Finding the strain along [0001] under uniaxial stress at which Ge3N4 (P6_3/m) reaches a given uniaxial stress

Aim: find the strain along [0001] under uniaxial stress at which Ge3N4 (P6_3/m) has a uniaxial stress of 2.5 GPa (tolerance 0.6 GPa). Method: PBE, run in the unnamed code. Only -1.6, -0.8, +0.8 and +1.6 % can be run, and nothing else is available.

The first calculation, at −1.6 %, comes out at −5.9 GPa. As the value is too low and more stretching needs more tensile stress, the search moves to +0.8 %. This gives 2.8 GPa. This is close enough to 2.5 GPa, so the search ends here, after two runs.